For NiSi (Pmmn), we seek the strain along [100] under uniaxial stress at which the Fermi velocity equals 6.142 ×10⁵ m/s within 0.006 ×10⁵ m/s, using r2SCAN calculations in VASP 6.6.1. For reference, the available settings are -2.25, -1.5, -0.75 and 0 %, and no others.

Starting at 0 %, the calculation gives 6.160 ×10⁵ m/s. A value above the target at the outermost setting leaves settings on one side only. The next, −1.5 %, yields 6.100 ×10⁵ m/s.

The last two points define a straight line that meets the target at about −0.45 %. At −0.75 %, the closest available setting, the value is 6.144 ×10⁵ m/s. This lies within the tolerance, so the search ends after three runs.

The table below lists every run described above, in the order in which they were made.

| strain (%) | mean Fermi velocity (×10⁵ m/s) |
|---|---|
| 0 | 6.160 |
| −1.5 | 6.100 |
| −0.75 | 6.144 |